The aim is to find, among 12 crystals that contain molybdenum, one with a density of 11.6 g/cm³, within 0.3 g/cm³. Candidates are calculated one by one with PBEsol in VASP. The following table gives the known mean atomic mass of every candidate.

```
candidate   structure  mean atomic mass (u)
TaMo2B6          R-3m                  48.6
Co3Mo        P6_3/mmc                  68.2
WMo3              P-1                 117.9
NbVMo2         P4/mmm                  83.9
TiMoSi2Ge2       F222                  57.5
AlCu2Mo         F-43m                  62.5
WMoSi3Ge           Pm                  72.8
WMoN3F3            Cm                  47.4
NbMo3C2N2        Pmm2                  54.1
Al8CuRuMo2       Pmm2                  47.7
Ta2W4Mo          R-3m                 170.5
TiNb2Mo3N6       P3m1                  50.5
```

Earlier results for crystals that contain molybdenum show that those with a higher mean atomic mass mostly have a higher density. This guides the choice.

Run 1 is NbMo3C2N2. Its density is 8.8 g/cm³.

The result falls short of the target. Next is a crystal with a higher mean atomic mass, NbVMo2 (83.9 u), which gives 9.2 g/cm³.

Too low. The next choice is WMo3, whose mean atomic mass is higher at 117.9 u. It yields 12.7 g/cm³.

Outcome: none. Interval for the mean atomic mass, from the results and the search rule: 83.9 u to 117.9 u. Untried candidates in that interval: none. Closest result: WMo3, 12.7 g/cm³.